For RuB2 (Pmmn), the strain along [001] under uniaxial stress is sought at which the mean nearest-neighbour distance equals 1.9246 Å, with a tolerance of 0.0005 Å. The values are obtained from calculations with PBEsol in the unnamed plane-wave code. For this purpose, computations are limited to the values -1, 0, +1 and +2 %.

The first run, at 0 %, gives 1.9310 Å.

The result lies above the target. Since one run alone does not show which way to go, a further calculation follows at +2 %. It yields 1.9248 Å. This value lies within the tolerance, and the search concludes.